### Tuning the band gap of W4TeSe6S (Cm) by biaxial strain in the (100) plane

For W4TeSe6S (Cm), the biaxial strain in the (100) plane is sought at which the band gap equals 0.854 eV within a tolerance of 0.005 eV. The calculations use rev-vdW-DF2 in Quantum ESPRESSO 7.5. At settings other than -2.25, -1.5, -0.75 and 0 %, no runs could be done.

Starting at 0 %, one obtains 0.821 eV. The value from the first run is too low, and that run used the extreme setting. Accordingly, the search continues on the one remaining side with −0.75 %, which gives 0.853 eV. The result therefore agrees with the target of 0.854 eV within the tolerance, and no further run is needed.